Using LDA in CP2K 2026.2, we calculate the Young's modulus of 10 crystals that contain silicon one by one until one reaches 45.0 GPa, within 9.0 GPa. The following table collects the volume per atom of the candidates from earlier calculations.

\begin{tabular}{lr}
\hline
candidate & volume per atom (Å³) \\
\hline
SiSnPb (C2/m) & 26.079 \\
SiGe (rock salt) & 17.011 \\
Si5Ge (Imm2) & 19.896 \\
CoSi2 (fluorite) & 12.222 \\
Si7Ge (Pmm2) & 19.815 \\
Ni3Si (Cu3Au type) & 10.066 \\
SiGe (P-6m2) & 20.582 \\
SiC3 (P-4m2) & 7.748 \\
Si6SnC (Pm) & 18.265 \\
SiCO4 (F-43m) & 13.129 \\
\hline
\end{tabular}

To choose among the candidates, we use what earlier results for crystals that contain silicon show: a larger volume per atom mostly comes with a lower Young's modulus. For Ni3Si, the first candidate, the calculated Young's modulus is 323.6 GPa. That is too high, so the next candidate has a larger volume per atom: Si7Ge, with 19.815 Å³. It gives 158.7 GPa. Because this is too high, we try SiSnPb, which has a larger volume per atom (26.079 Å³), and obtain 40.1 GPa. That is within the tolerance of the target, and this crystal is the one we wanted.